## Finding the biaxial strain in the (001) plane at which TiWSi2 (Pmm2) reaches a target mean nearest-neighbour distance

I looked for the biaxial strain in the (001) plane that brings the mean nearest-neighbour distance of TiWSi2 (Pmm2) to 2.6210 Å, within 0.0020 Å, using PET-MAD-S 1.6 in UPET and trying one setting after another. Runs are possible only at -1, 0, +1 and +2 %, so that is the set of settings to choose from.

The first run, at 0 %, gave 2.6094 Å. The value so far was too low, and since stretching a crystal usually moves its atoms apart, the next setting had to lie on the side that corrects this. I chose +1 %, which gave 2.6202 Å. Since this lies within the tolerance, the search was complete after two runs.